Elastic constant C11 across crystals of space group I4/mmm: locating a wanted value

This search goes through 9 crystals of space group I4/mmm to find one whose elastic constant C11 is 99.28 GPa, within 8.00 GPa. Candidates are run one at a time with MACE-MPA-0 in MACE 0.3.16.

Earlier calculations have already provided the volume per atom of these candidates. They are listed here.

```
candidate,volume per atom (Å³)
HfMn4Al8,14.38
Sc2AlInN4,11.18
VCo4Si10,13.46
YCu2PS2,20.83
Sr2TiO4,14.00
In2TeO2,17.98
TaAs2,16.98
Co4Pd,11.91
TiNbSi4,16.49
```

In earlier results for crystals of space group I4/mmm, the elastic constant C11 has mostly been lower where the volume per atom is larger, so the volume per atom serves as a guide for picking candidates.

1. The search begins with TiNbSi4, whose elastic constant C11 is 231.75 GPa.
2. Too high, so we choose a larger volume per atom. The next candidate is YCu2PS2 (20.83 Å³), which gives 103.55 GPa.

Its result is within the tolerance, so the search stops here with this crystal as the answer.